# Determination of the pressure at which KLiTa2O6 (R32) attains a prescribed volume per atom

At which pressure does the volume per atom of KLiTa2O6 (R32) come to 11.952 Å³, within 0.030 Å³? Calculations with PBEsol, carried out in the unnamed plane-wave code, are used to answer this. The settings for which runs can be made are limited to 0, 2, 4 and 8 GPa. Values between or beyond these cannot be calculated.

A first run is made at 4 GPa. It gives 11.620 Å³. It is known that pressure lowers the volume per atom. As the value so far is too low, the next setting lies on the side this indicates, and the run at 0 GPa gives 11.957 Å³. This is within the tolerance, and the search ends here.